For Sb2Te2Se (R-3m), the aim was to find the biaxial strain in the (0001) plane at which the mean nearest-neighbour distance reaches 2.9959 Å, to within 0.0010 Å. The calculations were made with PBE+D3(BJ) in VASP 6.6.1. The calculations can only be carried out at 0, +1, +2 and +3 %, so the answer is limited to these settings.

The first run, at 0 %, gave 2.9869 Å. It is known that stretching a crystal usually moves its atoms apart. As the value was too low, the next run used +1 %, and the result was 2.9962 Å. As this is within the tolerance, no further runs were needed. The search took two runs in total.